To find the share of As replaced by P that gives CdAs2 (I4_122) a volume per atom of 24.72 Å³ within 0.20 Å³, I ran r2SCAN calculations in VASP 6.6.1. The available settings for runs are 0, 25, 50, 75 and 100 %, and no others.

I started at 50 %, which gives 23.88 Å³.

Since the result is too low and a single run shows no direction, I ran 25 % next. It gives 24.65 Å³.

That is close enough to 24.72 Å³, so no further runs are needed.